## Tuning the band gap of MgZnBrN (R3m) by pressure

Target: a band gap of 1.231 eV for MgZnBrN (R3m), within 0.004 eV. Calculations with LDA (VWN) in FLEUR MaX-R8.1 search over pressure. Structures were relaxed beforehand with r2SCAN+D3(BJ). Available settings for runs: 0, 0.5, 1 and 1.5 GPa, and none in between.

Run one: 0 GPa, with 1.202 eV.

The first run sat at the edge of the settings and fell short. Only one side is left to try. 0.5 GPa comes next and yields 1.231 eV. This is within tolerance of the target, 1.231 eV, and the search ends after two runs.